Among 12 crystals of space group R3m that contain carbon, a crystal with a shear modulus of 154.6 GPa, within 5.0 GPa, was sought. Candidates were calculated one after another using PET-OMAD-S in UPET 0.3.1. Values of formation energy for each candidate, taken from earlier calculations, were as follows.

```
candidate	formation energy (eV/atom)
HfVMoC2	-0.50
TiWCN	-0.82
GeSn2C	0.62
Hf3CN	-1.25
Si7SnC8	-0.07
ZrVCN	-1.10
NbSnC2	0.54
Zr3HfWC5	-0.77
TaAlSiC	-0.23
Hf2Ti2C3N	-1.22
ZrNbSiC	-0.68
HfTi4CN4	-1.76
```

Candidates were picked using a trend seen in earlier results for crystals of space group R3m that contain carbon, where those with a higher formation energy mostly showed a lower shear modulus.

The first calculation, for GeSn2C, gave 34.0 GPa. Since the last result fell short of the target, ZrVCN was tried next, as its formation energy of -1.10 eV/atom was lower. It gave 155.7 GPa. Its result lay close enough to the target of 154.6 GPa, so this was the crystal that was looked for.